## Picking one of the crystals of space group P-3m1 that contain molybdenum by its Fermi velocity

This search covers 12 crystals of space group P-3m1 that contain molybdenum. The target is a Fermi velocity of 7.712 ×10⁵ m/s, within 0.200 ×10⁵ m/s. We run PBE in FLEUR MaX-R8.1 for one candidate at a time. We did not relax the structures with the same method. The relaxation was done before, with PBEsol.

We already know the mean atomic mass of all candidates. The table gives it.

```
candidate  mean atomic mass (u)
HfMoN2                       76
NbMoN2                       54
WMoN2                        77
WMo2                        125
AlMoN2                       38
Ti2Mo                        64
NbMo2                        95
MnMoP2                       53
VMoC2                        43
Nb2Mo                        94
TiMoN2                       43
CrMoN2                       44
```

This rule holds for crystals of space group P-3m1 that contain molybdenum in earlier results: if the mean atomic mass is higher, the Fermi velocity is mostly higher too. It guides the search.

We start with CrMoN2. Its Fermi velocity comes out as 4.529 ×10⁵ m/s.

The result is too low. Next comes a crystal with a higher mean atomic mass. We take Nb2Mo (94 u) and get 5.590 ×10⁵ m/s.

This falls short. We try WMo2, with a higher mean atomic mass of 125 u. It gives 7.622 ×10⁵ m/s.

This value is close enough to 7.712 ×10⁵ m/s. We have found our crystal.